# Search over biaxial strain in the (111) plane for a given density of Si (diamond)

At which biaxial strain in the (111) plane does the density of Si (diamond) come to 2.208 g/cm³, within 0.008 g/cm³? Calculations with PET-MAD-S 1.6 in UPET 0.3.1 are used to answer this. Results can be obtained for 0, +1.5, +3 and +4.5 %, and for no setting in between or beyond.

Starting at 0 %, the result is 2.313 g/cm³.
The next run uses +3 % and gives 2.206 g/cm³. It was chosen because the value so far is too high and stretching a crystal usually lowers its density.
This run is within the tolerance. No further settings are tried.